At which pressure does SrZrAl2O6 (R32) have a mean nearest-neighbour distance of 1.9493 Å, within 0.0020 Å? We answer this question with PBEsol calculations in VASP. Only the settings 0, 4, 8 and 16 GPa are open to us for calculations.

The first run, at 16 GPa, gives 1.9137 Å. The current value is too low, and pressure usually brings the atoms closer together. The next setting is therefore 8 GPa. It returns 1.9333 Å. A straight line through the last two runs reaches the target at about 1.5 GPa. The nearest available setting is 0 GPa, which gives 1.9564 Å. Drawing a straight line through the last two results, we place the target at about 2.5 GPa. At 4 GPa, the nearest setting we can use, the result is 1.9443 Å. The target of 1.9493 Å lies between the results for 0 GPa and 4 GPa, two neighbouring settings, but neither result falls within the tolerance. The closest is 4 GPa, with 1.9443 Å. A straight line between the two results reaches the target at about 2.3 GPa.